This search targets a volume per atom of 27.426 Å³ (within 0.040 Å³) for ZnTe (wurtzite) by varying the biaxial strain in the (10-10) plane. All runs use PBEsol in VASP 6.6.1. For this question I was limited to -2.4, -1.6, -0.8 and 0 %.

At 0 %, the first calculation yields 27.954 Å³. At this point my result was too high. It is known that stretching a crystal usually gives it more volume, so the next setting I chose was -0.8 %, and it yielded 27.680 Å³. Drawing a straight line through the two most recent results, I place the target at about -1.54 %. The calculation at -1.6 %, the closest setting available, yields 27.408 Å³. This is close enough to 27.426 Å³ to meet the tolerance, and I stopped there.